At what biaxial strain in the (001) plane does HfTiO4 (Cmmm) reach a density of 7.139 g/cm³, within 0.010 g/cm³? To find out, I run calculations with PBEsol in SIESTA 5.4.2. For reference, the settings that can be run are -1.6, -0.8, 0, +0.8 and +1.6 %. Values in between cannot be computed directly.

The run at 0 % comes out at 7.069 g/cm³.

So far the result is too low. It is known that stretching a crystal usually lowers its density. That points to -1.6 % as the next setting, and it gives 7.216 g/cm³.

From the last two runs, a linear estimate gives -0.76 %. The closest setting available is -0.8 %, and it gives 7.143 g/cm³.

The result is within the tolerance, so no further runs are needed. The search took three runs in total.